# Which pressure sets the volume per atom of C (diamond) to a given value

The aim is the pressure at which C (diamond) has a volume per atom of 5.27 Å³ (tolerance 0.01 Å³). Runs were done with LDA in the unnamed plane-wave code. The setting can only take the values -1, 0, 0.9, 2.1, 4.5, 15 and 22.5 GPa.

The initial calculation at 0 GPa gives 5.51 Å³.

The last value is too high, and pressure lowers the volume per atom. The next setting is therefore 4.5 GPa, with a result of 5.45 Å³.

The last two runs, joined by a straight line, reach the target at roughly 18.00 GPa. At 15 GPa, the nearest possible setting, the result is 5.34 Å³.

A straight-line estimate through the last two runs gives about 21.68 GPa. Running the nearest setting, 22.5 GPa, yields 5.27 Å³.

The target was 5.27 Å³, and this result is within the tolerance, which ends the search.